## Finding the biaxial strain in the (001) plane that gives CsRbSiI5Br (Imm2) the wanted minimum direct gap

Using r2SCAN in VASP, I search for the biaxial strain in the (001) plane at which the minimum direct gap of CsRbSiI5Br (Imm2) equals 0.633 eV, within 0.006 eV. The settings at which I am able to carry out runs are 0, +0.8, +1.6 and +2.4 %.

At 0 % the calculation gives 0.573 eV.

My first run used a setting at the end of the range, and its value came out too low. Only settings on one side remain, so I try +1.6 % next, which gives 0.690 eV.

If I draw a straight line through the last two results, it meets the target near +0.82 %. I run the closest available setting, +0.8 %, and obtain 0.636 eV.

This result lies within the tolerance of the target value, so no further run is needed.